**Which of the crystals that contain indium has the wanted volume per atom**

Using MACE-MPA-0 in MACE, we calculate the volume per atom of 13 crystals that contain indium one at a time until one lies within 0.60 Å³ of 23.44 Å³. The following table gives the known mean atomic mass for each candidate.

```
candidate           mean atomic mass (u)
Al2In3As3N2 (Cm)                      65
BaIn2SbP (P6_3mc)                    104
AlInB2O6 (R-3)                        26
Ga4InAs5 (I-4)                        77
Ga5InAs2N8 (P-42m)                    45
ScInO3 (P3m1)                         42
AlGaIn2AsP3 (Cm)                      62
YSc8InN10 (P-1)                       35
Al2Ga3InN6 (P-4m2)                    38
InNi2Sb (P2_1)                        88
AlIn2AsP2 (Cm)                        66
YAl2InO6 (R32)                        35
La2InFeO6 (R-3)                       54
```

Within crystals that contain indium, earlier results show that the volume per atom is mostly larger when the mean atomic mass is higher. Candidates are chosen with this in mind.

1. We start with ScInO3 and obtain a volume per atom of 12.21 Å³.
2. We need a higher value and therefore a higher mean atomic mass. The next candidate, AlIn2AsP2 (66 u), yields 25.33 Å³.
3. A straight line through the last two results puts the target at a mean atomic mass of about 63 u. Of those left, AlGaIn2AsP3 comes nearest (62 u), and it gives 24.26 Å³.
4. Since the value is above the target, the next choice is La2InFeO6, whose mean atomic mass is lower at 54 u. The result is 13.37 Å³.

The earlier results narrow the wanted mean atomic mass to the range from 54 u to 62 u. None of the candidates not yet computed lies inside it, so the search stops here. The result closest to 23.44 Å³ was that of AlGaIn2AsP3, 24.26 Å³.